BaCaCu2O4 (Amm2): finding the pressure that gives the wanted density

Here we look for a pressure that brings the density of BaCaCu2O4 (Amm2) to 5.510 g/cm³. The tolerance is 0.020 g/cm³. The runs use WC in SIESTA. Keep the available settings in mind. They are 0, 2, 4 and 8 GPa, and nothing in between.

First run: at 0 GPa, we get 5.294 g/cm³. The last value was too low. Since pressure raises the density, the right move is toward 2 GPa. The result there is 5.407 g/cm³. A straight line through the last two runs reaches the target at about 3.8 GPa. The nearest available setting is 4 GPa. It gives 5.513 g/cm³. That is within the tolerance, so the search stops here.